At which share of S replaced by Se does the band gap of Zn2Cd2HgS5 (Cm) reach 0.55 eV, give or take 0.03 eV? Calculations with PBEsol in SIESTA can answer that. Runs are possible at 0, 20, 60, 80 and 100 %, and at no other settings.

The first run, at 0 %, gives 1.06 eV. The opening run sat at one end of the range of settings, and its value was too high. With only one direction left to explore, we move to 20 %, which produces 0.93 eV.

Drawing a straight line through the last two results puts the target near 78 %. We take 80 %, the closest setting on offer, and get 0.46 eV. On a straight line through the last two points, the target sits at about 69 %. The closest setting available is 60 %, with a result of 0.56 eV. That is within the tolerance, so the search ends here after four runs.